# On the strain along [110] under uniaxial stress required for a prescribed uniaxial stress of ZnSe (zinc blende)

The target is a uniaxial stress of -0.99 GPa for ZnSe (zinc blende), within 0.20 GPa. The corresponding strain along [110] under uniaxial stress is located by a sequence of PBE calculations in CP2K. Within the present scheme, calculations are possible exclusively at -2.4, -1.2, +1.2 and +2.4 %.

The initial run is made at -2.4 % and yields -1.90 GPa.

The current value is too low. It is known that more stretching needs more tensile stress. The search therefore moves to -1.2 %, which yields -0.93 GPa.

The target, -0.99 GPa, is thus reached within the tolerance after two runs.